Finding the right minimum direct gap among crystals that contain oxygen

Here the search runs over 9 crystals that contain oxygen: the aim is a minimum direct gap of 3.90 eV, within 0.09 eV, and each candidate is calculated on its own with LDA+U in SIESTA. Each structure had first been relaxed with PBEsol, a separate method from that used for the calculations themselves.

The candidates and their known values of mean atomic mass are these:

| candidate | structure | mean atomic mass (u) |
|---|---|---|
| ZrSi2O6 | C222 | 27.0 |
| HfGeO4 | Pmn2_1 | 52.5 |
| Mg4GeSnO8 | P2/m | 29.8 |
| ZrHfSi2O8 | I-4m2 | 37.8 |
| ZrTiPb2O6 | P4mm | 64.9 |
| HfTi2Pb3O9 | Pmm2 | 69.3 |
| ZrTiO4 | I-4m2 | 33.8 |
| Ti2SiO6 | C222 | 24.4 |
| NaCuRe2O8 | I-4 | 48.9 |

The choice is guided by what earlier results show for crystals that contain oxygen: those with a higher mean atomic mass mostly have a smaller minimum direct gap.

The first candidate is HfGeO4, with a minimum direct gap of 1.87 eV. To bring the value up, the next choice has a lower mean atomic mass: Ti2SiO6, at 24.4 u, giving 3.93 eV. With that result, the search has found its crystal, after two runs.